## Data for crystals that contain iron: locating a given maximum zone-centre phonon frequency without LO shift

Calculations with MACE-MPA-0 in MACE 0.3.16 are used to find, among 14 crystals that contain iron, one whose maximum zone-centre phonon frequency without LO shift is 178.02 cm⁻¹ within 8.00 cm⁻¹. Candidates are taken one at a time. The table below gives the known mean atomic mass of each candidate.

```
candidate    structure  mean atomic mass (u)
FePd            P4/mmm                 81.13
Fe3Ni2            R-3m                 56.98
FeCo7             Pmm2                 58.55
FeIrP             Amm2                 93.01
FeCoSn2         P6/mmm                 88.05
Mn2FeNi4Pt        P4mm                 74.45
NaLiFe4O6        P-3m1                 29.11
Fe3CoNi5Pd3       Pmm2                 69.93
MnFeNi5Pd         Amm2                 63.83
FeCo2Ni           Cmmm                 58.10
SrFePbBi        I4/mmm                139.91
Fe4Ni7Pt5        P-4m2                100.60
FeS2              Pnnm                 39.99
FeNi2Pt        Heusler                 92.08
```

Earlier results for crystals that contain iron show that those with a higher mean atomic mass mostly have a lower maximum zone-centre phonon frequency without LO shift. This trend, which holds for crystals that contain iron, guides the choice of candidates.

For FeIrP, the first candidate, the maximum zone-centre phonon frequency without LO shift comes out at 408.62 cm⁻¹.

Too high, so the search moves to a higher mean atomic mass. SrFePbBi, at 139.91 u, yields 172.95 cm⁻¹.

Being within the tolerance, this crystal satisfies the search, and no further candidates are examined.